Which of 10 crystals that contain tungsten has a Debye temperature of 520.5 K, within 5.0 K? I calculated the Debye temperature for one candidate at a time, using PET-MAD-S 1.6 in UPET 0.3.1.

The volume per atom for each candidate, from earlier calculations:

```
candidate         volume per atom (Å³)
ZrWO4 (Pc)                        11.1
RhW (P4/mmm)                      14.6
HfWO4 (P4/mmm)                    10.3
Hf2WCN2 (P3m1)                    11.4
NbAl10W (P321)                    15.5
TiRuWC (P-6m2)                    12.6
Hf2WMoN4 (P-6m2)                  10.6
Ta3W3C5 (Cm)                      11.3
WMo6 (Fmmm)                       15.8
VWSi2 (Pmmm)                      13.4
```

In earlier results for crystals that contain tungsten, the Debye temperature was mostly lower where the volume per atom was larger. I took this as the guide for the search.

The first candidate is WMo6, with a Debye temperature of 399.0 K. The result is below the target, so I took Hf2WCN2, with a smaller volume per atom of 11.4 Å³. It gives 523.4 K. This crystal is the one being sought, so the search ends after two runs.